The question is which biaxial strain in the (11-20) plane brings the volume per atom of ZnTe (wurtzite) to 28.46 Å³, within 0.05 Å³. Calculations with PBEsol+D3(BJ) in SIESTA answer it. The set of possible settings is limited to 0, +1, +2 and +3 %.

Starting at +1 % yields 28.15 Å³.

The value so far is too low. It is known that stretching a crystal usually gives it more volume. This points to +3 %. The run there gave 28.81 Å³.

The linear estimate from the last two runs is about +1.9 %. The closest setting on offer is +2 %. The result is 28.47 Å³.

This is close enough to 28.46 Å³. The search is complete.